Search over strain along [1-100] under uniaxial stress for a set density in W3MoSe6S2 (P3m1)

Aim: find the strain along [1-100] under uniaxial stress at which W3MoSe6S2 (P3m1) has a density of 9.07 g/cm³, within 0.01 g/cm³. The runs use PET-OMAD-S+D3(BJ) in UPET. Only -3, -2, -1 and 0 % are on offer as run settings.

First run at −3 %: 9.19 g/cm³. −1 % was chosen next because stretching a crystal usually lowers its density and the last value was too high. It comes out at 9.08 g/cm³. That is near enough to 9.07 g/cm³. Search finished after two runs.